The question is which of 9 crystals that contain silver has a density of 10.5 g/cm³, within 0.1 g/cm³. The density is calculated for one candidate at a time with PBE+D3(BJ) in VASP.

For all candidates the mean atomic mass is known in advance:

```
candidate          mean atomic mass (u)
AgBiSbI (R3m)                     141.4
NaGa2AgBr8 (Amm2)                  75.8
LiAg (CsCl type)                   57.4
Ag2TeO3 (Pma2)                     65.2
ZrAg2WS4 (P3m1)                    77.4
AgI (P4/nmm)                      117.4
AlAgO2 (P4/mmm)                    41.7
CdAg2Pb (F-43m)                   133.8
In3Ag (P-3m1)                     113.1
```

Among crystals that contain silver, the mean atomic mass and the density have mostly risen together in earlier results: where the mean atomic mass is higher, the density is usually higher. The search uses this as a guide.

1. First candidate: LiAg, with a density of 6.5 g/cm³.
2. Below target. The next choice is CdAg2Pb, with a higher mean atomic mass of 133.8 u, giving 10.5 g/cm³.

So this is the crystal that fits the target of 10.5 g/cm³. The search ends after two runs.